Here the question is which of 11 films that contain bismuth has a band gap of 0.684 eV, within 0.090 eV. To answer it, I calculate the band gap with PBE in VASP, one crystal at a time. The following table lists the mean nearest-neighbour distance for every candidate, as known from earlier calculations.

```
candidate	crystal structure	film	mean nearest-neighbour distance (Å)
Na2BiSbO4(100)	C2	14.7 Å	2.13
NaBiF4(11-20)	R-3m	4.1 Å	2.22
BiSb3Te3Se3(010)	Cm	6.3 Å	2.72
NaBiO2(001)	C2/c	4.8 Å	2.15
PdBi2(001)	C2/m	11.2 Å	2.84
Al2Ga2BiSbP2(11-20)	–	8 Å, Bi at the surface	2.45
GaNi2Bi(100)	Pmn2_1	4.0 Å	2.47
AlGaBiSb(11-20)	–	9 Å, Bi at the surface	2.71
Bi4Te3(11-20)	R-3m	4.4 Å	3.00
Al2Ga2BiSb2As(11-20)	–	9 Å, As at the surface	2.61
AgBiAsI(11-20)	P3m1	4.3 Å	2.59
```

Within films that contain bismuth, the earlier data show that a larger mean nearest-neighbour distance usually means a smaller band gap. This guides which crystal I look at next.

First I calculate BiSb3Te3Se3(010), which gives 0.000 eV. The result lies below the target. Next I take Al2Ga2BiSb2As(11-20), with a smaller mean nearest-neighbour distance of 2.61 Å, and obtain 0.679 eV. That matches the target of 0.684 eV, and I stop after two runs.